The goal is a crystal with a mean nearest-neighbour distance of 1.956 Å. A deviation of up to 0.020 Å is accepted. There are 9 crystals that contain strontium to choose from. We calculate them one by one with HSE06 in VASP 6.6.1. The known mean atomic mass of the candidates is as follows.

| candidate | structure | mean atomic mass (u) |
|---|---|---|
| SrO | P6_3/mmc | 51.81 |
| Sr2HfTiO6 | P4/mmm | 49.76 |
| SrZnO2 | R-3m | 46.25 |
| SrCa2SbN | P4/mmm | 60.71 |
| NaSr2AuO4 | P4/mmm | 57.40 |
| Sr2AuAs | Heusler | 111.78 |
| Ba3SrNi4O8 | Imm2 | 53.90 |
| SrZrN2 | R-3m | 51.71 |
| BaSrBi2O6 | Cm | 73.89 |

In earlier results for crystals that contain strontium, the mean atomic mass and the mean nearest-neighbour distance mostly rise together. A higher mean atomic mass thus points to a larger mean nearest-neighbour distance. This guides the choice.

First comes Ba3SrNi4O8. Its result is 2.067 Å.

This lies above the target. We therefore try Sr2HfTiO6, whose mean atomic mass is lower, at 49.76 u. Its result is 2.131 Å.

Sr2HfTiO6 does not follow the rule of thumb. Its result is further from the target. Other factors besides the mean atomic mass must matter. We go on. Since the result is too high, SrZnO2 comes next. Its mean atomic mass of 46.25 u is lower. The calculation gives 1.950 Å.

This meets the target of 1.956 Å, so the search ends here.